**Biaxial strain in the (001) plane needed to reach a target density in FeCo3 (Pmm2)**

At which biaxial strain in the (001) plane does the density of FeCo3 (Pmm2) reach 9.082 g/cm³, within 0.010 g/cm³? This is answered here by calculations with PBEsol in VASP. Keep in mind that runs exist only for -1, -0.5, 0, +0.5 and +1 %, so the answer must be one of these settings.

We begin at 0 %, where the calculation gives 9.171 g/cm³. The value so far is too high. Since stretching a crystal usually lowers its density, the next setting to try is +0.5 %, which gives 9.127 g/cm³. From the last two runs, a linear estimate places the target at roughly +1.01 %. The next run is at +1 %, the closest available setting, and yields 9.079 g/cm³. That result is close enough to the target of 9.082 g/cm³, and no further runs are needed.

The table below lists every run described above, in the order in which it was carried out.

| strain (%) | density (g/cm³) |
|---|---|
| 0 | 9.171 |
| 0.5 | 9.127 |
| 1 | 9.079 |